Goal: find, among 13 crystals of space group Cm, a crystal whose density is 5.735 g/cm³ within 0.200 g/cm³. Calculations use r2SCAN+rVV10 in VASP, one candidate at a time.

Candidates and their known mean atomic mass:

```json
[
  {"candidate": "Al2Ga2PN3", "mean atomic mass (u)": 33.30},
  {"candidate": "AlBN2", "mean atomic mass (u)": 16.45},
  {"candidate": "ScAlIn2N4", "mean atomic mass (u)": 44.70},
  {"candidate": "WMoSe2S2", "mean atomic mass (u)": 83.64},
  {"candidate": "Sb4Te2Se3S", "mean atomic mass (u)": 101.12},
  {"candidate": "AlB2PN2", "mean atomic mass (u)": 17.93},
  {"candidate": "MoTeSe", "mean atomic mass (u)": 100.84},
  {"candidate": "Ga3AsSeS2", "mean atomic mass (u)": 61.03},
  {"candidate": "AlB2SbN2", "mean atomic mass (u)": 33.06},
  {"candidate": "AlB2AsN2", "mean atomic mass (u)": 25.26},
  {"candidate": "Mo4Te5SeS2", "mean atomic mass (u)": 97.07},
  {"candidate": "HfSn2Se3S3", "mean atomic mass (u)": 83.22},
  {"candidate": "Mo2Te3S", "mean atomic mass (u)": 101.13}
]
```

Earlier results for crystals of space group Cm show that those with a higher mean atomic mass mostly have a higher density. This guides the choice among the candidates.

A first calculation on AlB2PN2 returns 2.233 g/cm³. Below target, so the next pick is HfSn2Se3S3, whose mean atomic mass, 83.22 u, is higher. Result: 5.608 g/cm³. That matches the target within tolerance, and the search ends with this crystal.